The question was which of 9 crystals that contain tin has a minimum optical phonon frequency of 21.6 cm⁻¹, within 2.0 cm⁻¹. I calculated the minimum optical phonon frequency one candidate at a time with PET-MAD-S 1.6 in UPET.

The table below collects the volume per atom of the candidates from earlier calculations.

```
candidate            volume per atom (Å³)
Na2HgSnTe2S2 (Fmm2)                 32.40
SiSn3C (R3m)                        23.26
CuAu2Sn (P2_1/m)                    17.84
Nb2SnC (P6_3/mmc)                   15.97
Cu2WSnO6 (R-3)                      10.95
ZrTiSn2 (Pmn2_1)                    21.78
Si5Ge2SnC4 (P3m1)                   14.29
Cu2AgSn (Pm)                        15.73
TaSiSnC (Pmm2)                      16.82
```

For crystals that contain tin, previous results suggest that the volume per atom and the minimum optical phonon frequency mostly move in opposite directions. Candidates with a larger volume per atom should therefore have a lower minimum optical phonon frequency, and I chose on that basis. Cu2AgSn came first and gave 59.5 cm⁻¹. To bring the value down, I chose SiSn3C, with a larger volume per atom of 23.26 Å³, and it gave 21.8 cm⁻¹. That puts it within the tolerance, so I stopped the search with this crystal.